# Sr (fcc): lattice parameter a against share of Sr replaced by Ca

Aim: find the share of Sr replaced by Ca at which Sr (fcc) has a lattice parameter a of 5.96 Å, within 0.02 Å. Method: PBE, run in GPAW. Calculations are limited to 0, 12.5, 62.5, 75 and 100 %.

Starting at 62.5 %, the value comes out at 5.72 Å. The value is below the target. With only one run the direction is unclear, so 100 % is tried next, giving 5.53 Å. Drawing a straight line through the last two results puts the target near 15 %. At 12.5 %, the nearest available, the value is 5.97 Å. The result is within the tolerance. The search is complete after three runs.

All runs described above, in the order they were made:

```
share replaced (%)  a (Å)
62.5                 5.72
100                  5.53
12.5                 5.97
```